# Identifying a crystal with a specified defect formation energy among hafnium interstitials

Which of 8 hafnium interstitials has a defect formation energy of 1.52 eV, within 0.30 eV? Candidates are calculated one at a time with PET-OMat-S in UPET 0.3.1.

Values of the maximum shift of a host atom from earlier calculations are available for the candidates and are summarised below.

```
candidate  crystal structure                             defect  max. shift of a host atom (Å)
Hf                       fcc  Hf interstitial, cell of 28 atoms                            1.3
ZrHf4C5                 C2/m  Hf interstitial, cell of 31 atoms                            0.5
ZrHfCN                   R3m  Hf interstitial, cell of 29 atoms                            0.5
HfPtBi                  I4mm  Hf interstitial, cell of 28 atoms                            1.6
HfH2                  I4/mmm  Hf interstitial, cell of 25 atoms                            1.1
HfAgGe                I4/mmm  Hf interstitial, cell of 31 atoms                            3.4
HfGe2                   Cmcm  Hf interstitial, cell of 31 atoms                            0.5
Zr4HfC2N3               R-3m  Hf interstitial, cell of 31 atoms                            0.6
```

Earlier results for hafnium interstitials show that those with a larger maximum shift of a host atom mostly have a lower defect formation energy. This was used to guide the choice.

The Hf interstitial in Hf is calculated first. Its defect formation energy is 3.86 eV. The value exceeds the target. Next is the Hf interstitial in HfPtBi, whose maximum shift of a host atom is larger, at 1.6 Å. The result is 1.49 eV. Since the result agrees with 1.52 eV, this crystal is the one that was looked for.